Which of the 10 crystals that contain gallium has a Debye temperature of 310.25 K, give or take 4.00 K? I checked one candidate at a time with GFN1-xTB calculations in tblite. I have listed the volume per atom for every candidate below, as known from earlier calculations.

```
candidate,structure,volume per atom (Å³)
GaAlAs2,P3m1,22.80
Ga2InP3,P3m1,23.45
Al2Ga2InAs2P3,Cm,22.71
AlGa4As4N,I-4m2,20.92
AlGa5SbAs5,Pm,24.42
ScGa4InN6,Cm,12.60
Ga3InSbAs3,Cm,25.41
AlGa3In2P6,Cm,21.12
Ga2InAs2P,Imm2,24.00
TiGa3N4,Pm-3m,9.96
```

Among crystals that contain gallium, a larger volume per atom has mostly gone with a lower Debye temperature in earlier results. That steered which candidate I picked next.

First up was Ga2InP3, with a result of 338.32 K. The value was above the target. Going to a larger volume per atom meant Ga3InSbAs3, at 25.41 Å³, which gave 235.12 K. Going by a straight line through the last two results, a volume per atom of about 23.98 Å³ should hit the target. That made Ga2InAs2P, with 24.00 Å³, the next choice, and it gave 277.73 K. Unfortunately, the search ended without finding it. What the results and the search rule point to is a volume per atom between 23.45 Å³ and 24.00 Å³, and there is no untested candidate left in that range. The closest value was that of Ga2InP3, at 338.32 K.